The task is to find, among 11 crystals of space group P3m1, one with a density of 2.6 g/cm³, to within 0.3 g/cm³. Each candidate is calculated separately with PBE in GPAW 26.7.0. Before the search begins, the mean atomic mass is already available for every candidate, as shown below.

| candidate | mean atomic mass (u) |
|---|---|
| TaNb2CN2 | 67.80 |
| TiMoSi | 57.30 |
| TaWN2 | 98.20 |
| SiSnC4 | 32.47 |
| Fe2Co3Ni | 57.86 |
| MgZn2SeS2 | 49.69 |
| ZnCdSeS | 72.21 |
| CuAuSn2 | 124.48 |
| LaAgSO | 73.71 |
| B2SbN | 39.35 |
| ScAlP2 | 33.47 |

To choose among the candidates, we use what earlier results for crystals of space group P3m1 show: a higher mean atomic mass mostly comes with a higher density.

The first candidate is LaAgSO, with a density of 5.5 g/cm³. Because this is too high, we try MgZn2SeS2, which has a lower mean atomic mass (49.69 u), and obtain 3.7 g/cm³. A linear estimate from the last two results places the target near a mean atomic mass of 35.01 u. The closest remaining candidate is ScAlP2, at 33.47 u. It gives 2.4 g/cm³. This crystal meets the target of 2.6 g/cm³, and the search stops after three runs.